Matching a target volume per atom within crystals of three elements

The task is to find, among 16 crystals of three elements, one with a volume per atom of 31.1 Å³, to within 0.9 Å³. Each candidate needs its own PET-OMat-S calculation in UPET.

Here is the known mean atomic mass of each candidate.

| candidate | structure | mean atomic mass (u) |
|---|---|---|
| NbCu3S4 | P-43m | 51.5 |
| Al2PN | P-3m1 | 24.7 |
| Tl6TeO6 | R-3 | 111.5 |
| Si5Ge10Sn | Imm2 | 61.6 |
| In6Sb5As | Cm | 114.4 |
| Hf4C3N | R-3m | 95.5 |
| HfPtSi2 | Pmc2_1 | 107.4 |
| CrCdF4 | I4/mcm | 40.1 |
| NiRu3Si8 | R-3m | 48.9 |
| Al4CoRu | R-3m | 44.7 |
| Pd8PI | P-4 | 100.9 |
| CdSn2Te3 | P-3m1 | 122.1 |
| VMn2Si | Heusler | 47.2 |
| MgGeAs2 | I-42d | 61.7 |
| NbMnC | I-4m2 | 53.3 |
| InAlSb2 | P-4m2 | 96.3 |

We pick candidates with a simple rule that holds for crystals of three elements: a higher mean atomic mass usually comes with a larger volume per atom.

For Al2PN, the first candidate, you obtain 11.9 Å³. Since the value falls short of the target, Pd8PI comes next, with a higher mean atomic mass of 100.9 u. It gives 16.5 Å³. Too low, so you choose CdSn2Te3, whose mean atomic mass is higher at 122.1 u. The calculation gives 31.4 Å³. CdSn2Te3 meets the target with 31.4 Å³, after three runs.